**Which value of the pressure brings MgCO3 (R-3c) to the wanted density**

My goal was a density of 3.173 g/cm³ for MgCO3 (R-3c), within 0.010 g/cm³, by adjusting the pressure. I did the calculations in VASP 6.6.1 at the PBEsol level. Any run I do has to be at one of 0, 3, 6 and 9 GPa, as no other settings are possible.

Starting at 0 GPa, I got a value of 3.016 g/cm³.

The last result was too low, and since pressure raises the density, 6 GPa was the sensible next setting. That run gave 3.167 g/cm³. That falls within the tolerance, so I did not need further runs. It took two runs in all.